The question for RbH (rock salt) is at which biaxial strain in the (001) plane its volume per atom reaches 26.49 Å³, within 0.06 Å³. I am answering it with MACE-MPA-0 calculations in MACE. I have set up calculations at -3, -2, -1 and 0 % only. Settings between these values are not possible.

My first calculation was at 0 %. The result is 26.88 Å³.

The value so far was too high. Since stretching a crystal usually gives it more volume, I moved to -2 %, on the side this points to, and obtained 26.11 Å³.

A straight line through the last two runs reaches the target at about -1.0 %. The nearest available setting is -1 %, which gives 26.49 Å³.

With that, the target of 26.49 Å³ is met within the tolerance, after three runs in total.